Tuning the volume per atom of SiGe (Imm2) by biaxial strain in the (010) plane

The question here concerns SiGe (Imm2): for what biaxial strain in the (010) plane is its volume per atom equal to 21.265 Å³, within 0.020 Å³? I address it with Tersoff, as implemented in LAMMPS. The available data are limited to the settings -0.5, 0, +0.5 and +1 %.

The run at +1 %, with which I began, gives 21.588 Å³.
The search has so far produced a value that is too high. As stretching a crystal usually gives it more volume, the setting to try next is 0 %. Its result is 21.273 Å³.
That is close enough to 21.265 Å³, and the search is complete.